This part concerns MoTe2 (P6_3/mmc). Using PBEsol calculations in the unnamed plane-wave code, I search for the uniaxial strain along x at which its volume per atom is 22.26 Å³, give or take 0.03 Å³. I have set up calculations at -3, -2.4, -1.8 and 0 % only. Settings between these values are not possible.

At 0 % I get 22.69 Å³. The value so far was too high. Since stretching a crystal usually gives it more volume, I moved to -2.4 %, on the side this points to, and obtained 22.14 Å³. A straight line through the last two runs reaches the target at about -1.88 %. The nearest available setting is -1.8 %, which gives 22.28 Å³. This result lies within the tolerance, and I ended the search at this point.

For reference, here are the runs from this report in the order in which I carried them out.

| strain (%) | volume per atom (Å³) |
|---|---|
| 0 | 22.69 |
| -2.4 | 22.14 |
| -1.8 | 22.28 |